Matching a chosen band gap within a set of crystals that contain zinc

This search goes through 12 crystals that contain zinc looking for a band gap of 0.79 eV within 0.08 eV. The band gap of each candidate comes from a separate PBEsol calculation in GPAW. Before these calculations, the crystal structures had been relaxed with LDA.

The following table gives the mean atomic mass of each candidate, known before the search starts.

```
candidate    structure  mean atomic mass (u)
MgZn3Hg2Se6       P31m                 91.29
LiZnSb          P6_3mc                 64.69
Li3ZnPt3Sn        Pmm2                 98.77
ZnCu2SnO4        P-3m1                 46.90
Mg2ZnO3          P-3m1                 27.00
MgZnO2           P-4m2                 30.42
Zn3TeC            Pmmm                 67.15
Mg6ZnCdSe8        Cmmm                 59.71
MgZn2CdO4        P-4m2                 41.43
ZnSnP2          Pmn2_1                 61.51
ZnSnP2            Aem2                 61.51
MgZnCdO3            Cm                 41.68
```

In earlier results for crystals that contain zinc, the band gap was mostly smaller where the mean atomic mass was higher. We use that to pick the next candidate.

1. First up is Mg6ZnCdSe8. The calculation gives a band gap of 0.29 eV.
2. We need to go up, so we try ZnCu2SnO4, whose mean atomic mass of 46.90 u is lower. The calculation gives 0.00 eV.
3. For ZnCu2SnO4, the value went the wrong way despite the rule of thumb. The mean atomic mass does not tell the whole story. We need to go up, so we try Mg2ZnO3, whose mean atomic mass of 27.00 u is lower. The calculation gives 3.25 eV.
4. Going by a straight line through the last two points, the target should sit at a mean atomic mass of about 42.06 u. The best match still available is MgZnCdO3, with 41.68 u. Its result is 0.76 eV.

This is the crystal we were looking for, and the search ends here.